# Finding the pressure that gives LaBO3 (Pnma) a chosen lattice parameter b

For LaBO3 (Pnma) I look for the pressure at which the lattice parameter b comes to 5.0839 Å, within 0.0030 Å, using PBEsol calculations in the unnamed code. Runs are possible at 0, 1.5, 3 and 6 GPa, and at no other settings.

My first calculation is at 1.5 GPa. It gives 5.0695 Å. Since the value is too low and pressure usually shortens the lattice parameters, I shift to 0 GPa. The result there is 5.0842 Å. This is close enough to the target of 5.0839 Å, and the search ends after two runs. Interpolated between the runs, the setting for exactly 5.0839 Å comes to about 0.03 GPa.